Matching a chosen effective electron mass among crystals that contain silicon: a worked exercise

Problem: which of 9 crystals that contain silicon has an effective electron mass of 0.39 mₑ, within 0.01 mₑ? We calculate the effective electron mass one candidate at a time, with LDA in CP2K 2026.2. Before these calculations, all structures had been relaxed with PBE. The table lists the band gap of each candidate. These values come from earlier calculations.

<table>
<tr><th>candidate</th><th>band gap (eV)</th></tr>
<tr><td>YScSi2O7 (C2)</td><td>4.459</td></tr>
<tr><td>RbGaSiO4 (P6_3)</td><td>3.639</td></tr>
<tr><td>RbInSiO4 (P6_3)</td><td>2.582</td></tr>
<tr><td>Si3SnO8 (C2/m)</td><td>2.830</td></tr>
<tr><td>Al4SiGeS10 (Pmn2_1)</td><td>1.723</td></tr>
<tr><td>Si3Ge3N8 (C2)</td><td>2.804</td></tr>
<tr><td>Si3GeSn4O16 (Imm2)</td><td>1.262</td></tr>
<tr><td>Si3GeSn2N8 (Pm)</td><td>1.935</td></tr>
<tr><td>SiGe5N8 (F-43m)</td><td>1.762</td></tr>
</table>

For crystals that contain silicon, earlier results link the band gap to the effective electron mass. A larger band gap mostly comes with a larger effective electron mass. The search follows this trend.

We start with RbGaSiO4. The calculation gives 0.44 mₑ. Too high. Next comes Si3Ge3N8, with a smaller band gap of 2.804 eV. It yields 0.39 mₑ. This lies within the tolerance. The search therefore stops at this crystal.